## Selecting a crystal from crystals of 5 elements by its longitudinal speed of sound

The task is to find, among 10 crystals of 5 elements, one with a longitudinal speed of sound of 4.80 km/s to within 0.08 km/s. I run r2SCAN in GPAW 26.7.0 for one candidate after another. From earlier calculations I already have the volume per atom for every candidate:

```
candidate            volume per atom (Å³)
Al4Cu2AsPSe4 (C222)                  21.7
ZnCdHg2SeS3 (Pmm2)                   24.9
Mg3ZnTeSe2S (Amm2)                   26.1
ZnInCdCuS4 (I-4)                     21.7
ZnBeGaCuS4 (I-4)                     17.8
Cd2GeSnAsP3 (P1)                     24.6
ZnAlCdAgS4 (I-4)                     21.7
Na2HgSnSe3S (Cm)                     27.4
GaAgHg2Se2S2 (Fmm2)                  25.6
AlCdCuHgSe4 (I-4)                    25.2
```

For crystals of 5 elements, earlier results link a larger volume per atom to a lower value of longitudinal speed of sound in most cases. I pick candidates with this in mind. First I calculate ZnBeGaCuS4 and get 6.11 km/s. The result is above the target. Next is Al4Cu2AsPSe4, with a larger volume per atom of 21.7 Å³, which gives 5.40 km/s. A linear estimate from the last two results gives a volume per atom of roughly 25.0 Å³. The closest remaining candidate is ZnCdHg2SeS3 (24.9 Å³), which yields 3.66 km/s. Since this falls short, the next candidate should have a smaller volume per atom. I choose Cd2GeSnAsP3, at 24.6 Å³, and get 4.76 km/s. With this crystal the search is complete after four runs.